**Setting the volume per atom of Zr2Ta5C7 (C2/m) by adjusting the strain along [001] under uniaxial stress**

Here I determine the strain along [001] under uniaxial stress at which Zr2Ta5C7 (C2/m) reaches a volume per atom of 11.574 Å³, within 0.010 Å³, by calculation with MACE-MPA-0 in MACE 0.3.16. For the calculations, I am limited to -1.6, -0.8, 0, +0.8 and +1.6 %.

A first run at 0 % yields 11.631 Å³. So far the value is too high. From physics, stretching a crystal usually gives it more volume. I therefore continue with −0.8 %, and the result is 11.580 Å³. This is within the tolerance, so the search ends here after two runs.